Using LAK in VASP, we calculate the electron affinity of one candidate at a time, looking among 8 films with (100) faces that contain chlorine for one that gives 1.8 eV within 0.1 eV. The structures used here were relaxed beforehand with PBEsol, another method. The table below lists the band gap of each candidate, taken from earlier calculations.

| candidate | crystal structure | film | band gap (eV) |
|---|---|---|---|
| BaHCl(100) | – | 9 Å, Ba at the surface | 4.15 |
| BaSrH2Cl2(100) | – | 9 Å, Sr at the surface | 4.55 |
| Li3ICl2(100) | I4/mmm | 7.8 Å | 3.71 |
| Al2Ga2P3Cl3(100) | – | 10 Å, P at the surface | 1.95 |
| Al2Ga2SbP2Cl3(100) | – | 10 Å, Sb at the surface | 1.77 |
| BaPbH2Cl2(100) | – | 9 Å, Pb at the surface | 2.64 |
| PbCl2(100) | Pnma | 15.1 Å | 3.35 |
| BaCaH2Cl2(100) | – | 9 Å, Ca at the surface | 4.49 |

When we look at earlier results for films with (100) faces that contain chlorine, a larger band gap tends to go with a smaller electron affinity. That gives us a sensible way to choose.

To begin, we take Al2Ga2SbP2Cl3(100), which gives 3.5 eV.

We are above the target, so we go to Li3ICl2(100), whose band gap of 3.71 eV is larger. This gives 1.7 eV.

This is within the tolerance of the target, so this crystal is the one we were looking for.